**Finding the strain along [0001] under uniaxial stress at which MnCdSe2 (R-3m) reaches a target uniaxial stress**

For MnCdSe2 (R-3m), the strain along [0001] under uniaxial stress is sought at which the uniaxial stress equals 0.769 GPa to within 0.100 GPa. The runs use PBE in VASP 6.6.1. Calculations can be done at -1.5, -0.75, +0.75 and +1.5 % and at no other setting.

The search begins at −0.75 %, with a result of −0.549 GPa. It is known that more stretching needs more tensile stress. With the current value too low, the search continues at +0.75 %, which yields 0.559 GPa. Since the last step fell short, the next run goes further, to +1.5 %, and gives 1.106 GPa. No available setting meets the target. The target of 0.769 GPa falls between the results of the neighbours +0.75 % and +1.5 %, neither of which is close enough, and the nearer one is +0.75 % at 0.559 GPa. Linear interpolation places the target at about +1.04 %.